We sought the biaxial strain in the (001) plane at which the in-plane stress of Ba4Sn5PbO15 (P4/mmm) reaches 5.16 GPa within 0.60 GPa, using PBE calculations in VASP 6.6.1. Calculations are available only at the following settings: -2, -1, +1 and +2 %.

The first run, at −1 %, gives −2.94 GPa. It is known that more stretching needs more tensile stress. As the value so far was too low, the search moved to +1 %, where the result was 2.65 GPa. A linear estimate from the last two results places the target near +1.9 %. At the closest available setting, +2 %, we obtain 5.03 GPa. This lies within the tolerance of the target value, and the search therefore stops here.